Crystals of space group P-4m2 screened for a given volume per atom

Among 12 crystals of space group P-4m2, we looked for a crystal with a volume per atom of 25.6 Å³, within 0.6 Å³. Each candidate was calculated separately with PET-OMat-S in UPET.

The mean atomic mass of each candidate was already known and is listed below.

| candidate | mean atomic mass (u) |
|---|---|
| AgGaS2 | 60.4 |
| GaSbP2 | 63.4 |
| ScTaFe3Pt3 | 122.3 |
| TiNbAl2Co4 | 53.8 |
| AlInB2Sb4 | 81.3 |
| Mg2Cu2SnSb | 69.4 |
| Ca2Sn3Pb3 | 132.2 |
| NbFeN2 | 44.2 |
| CaCdO2 | 46.1 |
| La2InNiSb4 | 117.3 |
| Zr3HfO8 | 48.3 |
| Ta2GeSnO8 | 56.8 |

Earlier results for crystals of space group P-4m2 showed that those with a higher mean atomic mass mostly had a larger volume per atom, and this guided the choice of candidates.

We started with TiNbAl2Co4, which gave 12.9 Å³. Because the last result was too low, La2InNiSb4, with a higher mean atomic mass of 117.3 u, was calculated next and gave 26.3 Å³. The result was above the target, and we moved to a lower mean atomic mass with AlInB2Sb4 (81.3 u), which gave 25.3 Å³. This was the crystal in question, found after three runs.